The task is to locate the strain along [001] under uniaxial stress for which the uniaxial stress of GeS (Pnma) equals 0.24 GPa, with a tolerance of 0.04 GPa. All runs use r2SCAN+rVV10 in the unnamed plane-wave code. Because the runs were restricted to -1.6, -0.8, +0.8 and +1.6 %, intermediate settings are not considered here.

The first run, at -1.6 %, gives -0.45 GPa. As the result is too low and more stretching needs more tensile stress, the search moves to -0.8 %. That run gives -0.22 GPa. The last two runs, joined by a straight line, point to roughly +0.80 %. Since +0.8 % is the nearest setting available, it is calculated next and gives 0.22 GPa. This lies within the tolerance, and the search ends.